The search covers 12 crystals that contain tin. Target: a density of 5.59 g/cm³, tolerance 0.30 g/cm³. Each candidate is calculated separately with PBEsol in Quantum ESPRESSO.

The candidates and their known mean atomic mass values are as follows.

```
candidate     structure  mean atomic mass (u)
OsSnSe           Pmn2_1                129.30
Hf2GeSn             R3m                137.08
ZrSnSe2S2           P-4                 72.00
InSn               C2/m                116.76
Ti2SnPb3O9           Cm                 65.34
HfWSi4Sn2O16      P-4m2                 40.34
MgAg2SnTe3S          Cc                 96.70
SnS           NiAs type                 75.38
Ba2ZrSnO6        P4/mmm                 58.06
SnSiO4             P6_3                 35.13
HfSnO4             R-3m                 60.20
Si14GeSn          P-42m                 36.53
```

Among crystals that contain tin, mean atomic mass and density mostly rise together in earlier results: a higher mean atomic mass goes with a higher density. The search uses this. The search starts with InSn, which gives 7.51 g/cm³. The last value is too high. Moving to a lower mean atomic mass, the next candidate is MgAg2SnTe3S, with 96.70 u. It gives 5.39 g/cm³. This crystal is the one sought. The search is complete.